We look for a crystal among 12 crystals that contain tungsten whose density of states near the Fermi level is 0.64 states/eV per atom, to within 0.02 states/eV per atom. Each candidate is calculated separately with LDA, using VASP 6.6.1.

We already know the mean atomic mass of all candidates, as listed here.

| candidate | mean atomic mass (u) |
|---|---|
| AgPtW3Mo3 (Pmmm) | 143 |
| AgW2 (Fmmm) | 159 |
| TiIrWMo (F-43m) | 130 |
| WMoN (R3m) | 98 |
| WO2F (P4/mmm) | 59 |
| TiWN (Cm) | 82 |
| RuWN2 (P3m1) | 78 |
| HfNbW2N4 (P3m1) | 87 |
| WP2 (Cmc2_1) | 82 |
| NbWSe2S2 (P3m1) | 83 |
| TaCuRh3W (R3m) | 123 |
| W2N (I4_1/amd) | 127 |

Among crystals that contain tungsten, a higher mean atomic mass mostly goes with a higher density of states near the Fermi level, as earlier results show. We use this to choose which candidate to calculate.

1. For AgW2, the first candidate, the density of states near the Fermi level is 0.67 states/eV per atom.
2. The result is above the target. We therefore choose a candidate with a lower mean atomic mass, namely AgPtW3Mo3 (143 u), and obtain 0.65 states/eV per atom.

This value matches the target of 0.64 states/eV per atom, so the crystal is the one sought, and we stop here.